Among 14 films with (010) faces, I look for an ionisation energy of 8.4 eV within 0.1 eV. Each candidate is calculated in turn with r2SCAN in the unnamed plane-wave code. Earlier calculations give the mean nearest-neighbour distance for each candidate, as summarised below.

```
candidate           crystal structure                     film  mean nearest-neighbour distance (Å)
CsCN(010)                        Amm2                   14.4 Å                                1.868
AgSbSe(010)                      Pnma                    6.4 Å                                2.553
Sc2GeTe3Se(010)                  Imm2                    8.7 Å                                2.696
LiCoF4(010)                    P2_1/c                    9.6 Å                                1.860
NiWO4(010)                       P2/c                   11.2 Å                                1.841
YNbO4(010)                       C2/c                   16.4 Å                                1.937
SrZnO2(010)                      Pnma                    5.0 Å                                2.001
GaIn4Sb3As2(010)                   Cm                    4.4 Å                                2.610
Zr3HfO8(010)                     Immm                    6.9 Å                                1.990
Li3AlGa2Se3S3(010)                 Cm                   16.5 Å                                2.410
Mg6Se5S(010)                     C2/m                   11.5 Å                                2.590
Zr2SeO3(010)                        –  10 Å, Se at the surface                                2.207
HfSiO4(010)                      Cmmm                    6.5 Å                                1.815
SiGeO4(010)                      Cmmm                    6.1 Å                                1.769
```

I guide the selection by a trend seen in earlier results for films with (010) faces: a larger mean nearest-neighbour distance mostly comes with a lower ionisation energy.

I start with Zr2SeO3(010), whose ionisation energy comes out as 6.8 eV. Too low. A crystal with a smaller mean nearest-neighbour distance comes next, namely NiWO4(010) at 1.841 Å, which gives 7.8 eV. Since the value is too low, the next candidate should have a smaller mean nearest-neighbour distance. I take SiGeO4(010) (1.769 Å), which yields 8.3 eV. I therefore take this crystal as the one I was looking for, since its result meets the target within the tolerance. In total I made three runs.